Calculations with LDA in CP2K are used, one candidate at a time, to find which of 12 crystals of space group Imm2 reaches an effective hole mass of 0.09 mₑ, allowing 0.02 mₑ. Atomic positions and cells were taken from a prior relaxation with PBEsol.

Values of the minimum direct gap from earlier calculations are available for all candidates and are shown below.

```
candidate   minimum direct gap (eV)
ScAlInN3                      2.022
Zn6CdO7                       0.332
YAlInN3                       1.359
Si2GeSn3N8                    1.019
YAlGaN3                       1.496
Si4GeSn                       0.331
Si2Ge3Sn                      0.567
AlGa2In2N5                    0.927
Zn3CdHgSe5                    0.308
Al4InAs2P3                    1.289
AlGaInAs3                     0.321
MgZnHgTe3                     0.684
```

Earlier results for crystals of space group Imm2 point to a tendency for the effective hole mass to be larger when the minimum direct gap is larger, and the search makes use of this.

1. The search opens with Al4InAs2P3, for which the result is 0.28 mₑ.
2. That is too high, so a crystal with a smaller minimum direct gap is chosen next: AlGa2In2N5, whose minimum direct gap is 0.927 eV. It gives 0.28 mₑ.
3. As the result is too high, the search moves to a smaller minimum direct gap and takes Si2Ge3Sn (0.567 eV), which comes out at 0.08 mₑ.

With this the result falls inside the tolerance, which identifies the crystal that was looked for.